The biaxial strain in the (001) plane at which the volume per atom of NiPt3Si4 (Pm) reaches 13.996 Å³, within 0.030 Å³, is sought by calculations with PET-OMAD-S in UPET. No settings other than -2, -1, 0, +1 and +2 % were considered in the runs.

At -2 %, the first run yields 13.869 Å³.

It is known that stretching a crystal usually gives it more volume. As the current value is too low, 0 % is run next and gives 14.134 Å³.

A straight line through the last two runs reaches the target at about -1.0 %. The nearest available setting, -1 %, gives 13.999 Å³.

This result lies within the tolerance, so no further runs are made.